## Finding the biaxial strain in the (001) plane at which Cs2PtI6 (Fm-3m) reaches a target strain normal to the plane

For Cs2PtI6 (Fm-3m), the biaxial strain in the (001) plane giving a strain normal to the plane of 1.297 % within 0.200 % is located with r2SCAN calculations in GPAW 26.7.0. The accessible settings are limited to -2.4, -1.2, +1.2 and +2.4 %.

At -2.4 %, the first run yields 2.224 %. The result is too high. It is known that a crystal that is stretched in a plane usually gets thinner across it, which points to +1.2 %. The run at +1.2 % gives -1.218 %. A straight line through the last two runs reaches the target at about -1.4 %. The nearest available setting, -1.2 %, gives 1.157 %. This lies within tolerance, so the search stops after three runs.